The question here is which of 12 films that contain indium has an ionisation energy of 5.13 eV to within 0.04 eV. We calculate the ionisation energy candidate by candidate with PBEsol, using VASP. For reference, the table below lists the band gap of each candidate, taken from earlier calculations.

```
candidate           crystal structure                   film  band gap (eV)
GaIn2P3(100)                    I-4m2                 10.1 Å            0.9
Al2InAs3(11-20)                  P3m1                  4.1 Å            1.7
InI(001)                         Cmcm                 14.1 Å            1.5
Ga3In2As5(11-20)                  R3m                  8.2 Å            1.0
KInS2(11-20)                     R-3m                  7.8 Å            2.4
Ga2In2AsPN2(11-20)                  –  7 Å, P at the surface            0.2
GaIn2SbAs2(010)                  Imm2                 19.3 Å            0.3
AlIn2P3(010)                     Imm2                  6.1 Å            0.6
In3As2N(100)                    I-4m2                  4.1 Å            0.2
GaIn2AsP2(010)                   Imm2                 18.4 Å            0.8
AlInP2(11-20)                     R3m                  4.0 Å            2.0
ScInSe3(11-20)               P6_3/mmc                  4.3 Å            1.5
```

Earlier results for films that contain indium show that those with a larger band gap mostly have a higher ionisation energy, and we use this to guide the choice among them.

We begin with Ga2In2AsPN2(11-20), whose ionisation energy comes out at 4.62 eV. The result falls short of the target, which points to a larger band gap. We therefore take Ga3In2As5(11-20) (1.0 eV) and obtain 4.96 eV. Since the value is too low, the next candidate should have a larger band gap. We chose InI(001), with 1.5 eV, and found 5.12 eV. We find 5.12 eV for InI(001), which is within tolerance, so the search stops after three runs.